Target lattice parameter a of InAlSb2 (P-4m2) reached through the share of Sb replaced by As

At which share of Sb replaced by As does the lattice parameter a of InAlSb2 (P-4m2) come to 4.229 Å, within 0.020 Å? This is determined with PET-OMAD-S in UPET. Calculations are available for 0, 25, 50, 75 and 100 % only.

The search is started at 100 %, which gives 4.153 Å. A value that is too low was obtained in the first run, which used the extreme setting. Only one side is therefore left, and 50 % is run next, giving 4.308 Å. A linear estimate from the last two runs places the target at about 75 %, so the nearest available setting, 75 %, is used. It gives 4.234 Å. With this, the tolerance is satisfied. In total, three runs were made.